Finding a crystal with a chosen ionisation energy among films that contain phosphorus

Which of 12 films that contain phosphorus has an ionisation energy of 5.949 eV, within 0.080 eV? We calculate the ionisation energy with r2SCAN+rVV10 in the unnamed code, one candidate at a time.

For each candidate, the band gap is already known from earlier calculations. The values are collected in the following table.

| candidate | crystal structure | film | band gap (eV) |
|---|---|---|---|
| SrCaCu2P2(11-20) | P-3m1 | 8.0 Å | 0.90 |
| ZnSnAsP(010) | Cc | 4.1 Å | 1.18 |
| LaZnPO(100) | P4/nmm | 6.0 Å | 0.85 |
| In3SbAsP(100) | Imm2 | 8.7 Å | 0.91 |
| Al4As3P(10-10) | – | 14 Å, P at the surface | 1.93 |
| HgP4(010) | P2_1/c | 10.4 Å | 0.69 |
| Al3GaP2N2(11-20) | P3m1 | 8.7 Å | 1.34 |
| AlGa3PN3(010) | Cm | 8.3 Å | 1.61 |
| In6SbAs2P3(10-10) | P31m | 19.2 Å | 0.87 |
| AlP(10-10) | wurtzite | 13.4 Å | 2.05 |
| BP(110) | zinc blende | 11.3 Å | 0.46 |
| Al5As3P2(11-20) | R3m | 8.0 Å | 1.56 |

We can use what earlier results tell us about films that contain phosphorus. In these, the ones with a larger band gap mostly also have a higher ionisation energy, and this steers the search.

The search opens with In3SbAsP(100), whose calculated ionisation energy is 4.906 eV.

The result is below the target. We therefore move to a larger band gap and try AlGa3PN3(010) (1.61 eV), which gives 5.269 eV.

Too low. The next candidate should have a larger band gap, so we pick AlP(10-10), with 2.05 eV, and get 5.916 eV.

So this crystal is the one we were searching for, and we can stop here.